We determine, through calculations with PBEsol in VASP 6.6.1, the pressure at which the volume per atom of CsInCl4 (P4_2/nmc) equals 29.71 Å³ within 0.50 Å³. Only the settings 0, 2, 4 and 8 GPa were available for the calculations, and any answer must be drawn from them.

The first run, at 2 GPa, gives 32.29 Å³.

The value so far was too high. Because pressure lowers the volume per atom, the next run used 8 GPa, which gave 26.96 Å³.

A straight line through the last two runs reaches the target at about 4.9 GPa. The nearest available setting is 4 GPa, which gives 29.84 Å³.

The search ends at 4 GPa, where the result of 29.84 Å³ meets the target of 29.71 Å³, after three runs.